## Entropy at 298 K of crystals of the Cu3Au type: search for a target value

The task is to find which of 14 crystals of the Cu3Au type has an entropy at 298 K of 34.3 J/(K·mol of atoms), within 0.8 J/(K·mol of atoms). The entropy at 298 K is calculated for one candidate at a time with PET-OMAD-S in UPET.

Known values of the mean atomic mass for all candidates are given in the following table.

```
candidate,mean atomic mass (u)
Ni3Si,51.04
CuPd3,95.70
NaPb3,161.15
TiZn3,61.00
ScPd3,91.05
LaTl3,188.01
LaSn3,123.76
Ni3Pb,95.82
Ag3Pt,129.67
Sc3In,62.42
AgPd3,106.78
ScGa3,63.53
AuPt3,195.55
CuIr3,160.05
```

Among crystals of the Cu3Au type, a higher mean atomic mass has mostly been found together with a higher entropy at 298 K in earlier results. This trend is used to select candidates.

For CuIr3, the first candidate, the calculated entropy at 298 K is 37.8 J/(K·mol of atoms). The result exceeds the target. The next candidate has a lower mean atomic mass: Ag3Pt (129.67 u), which gives 40.1 J/(K·mol of atoms). For Ag3Pt, the value shifted in the wrong direction. The mean atomic mass therefore does not determine the result alone, and further candidates are needed. Since the value is above the target, Ni3Pb is chosen next for its lower mean atomic mass of 95.82 u. It yields 35.7 J/(K·mol of atoms). The linear estimate is a mean atomic mass of about 85.05 u. Among the candidates not yet calculated, ScPd3 is closest with 91.05 u. It gives 35.2 J/(K·mol of atoms). Above target. Next is ScGa3, with a lower mean atomic mass (63.53 u). Result: 35.6 J/(K·mol of atoms). ScGa3 moved the result away from the target. The mean atomic mass is evidently an incomplete guide, and the search continues. Since the value is above the target, TiZn3 is chosen next for its lower mean atomic mass of 61.00 u. It yields 34.0 J/(K·mol of atoms). This crystal is the one sought, and the search ends.